I ran HSE06 in VASP to find the share of Te replaced by S at which MgTe (wurtzite) reaches a density of 3.78 g/cm³. The tolerance was 0.08 g/cm³. I can only run it at 0, 25, 50, 75 and 100 %.

Starting at 50 %, I got 3.13 g/cm³. That lies below the target. A second run at 25 % was needed to find the direction. It gives 3.48 g/cm³.

From the last two runs, a linear estimate gives about 4 %. The closest available choice is 0 %. The result there is 3.74 g/cm³. That is within the tolerance, so the search stops here.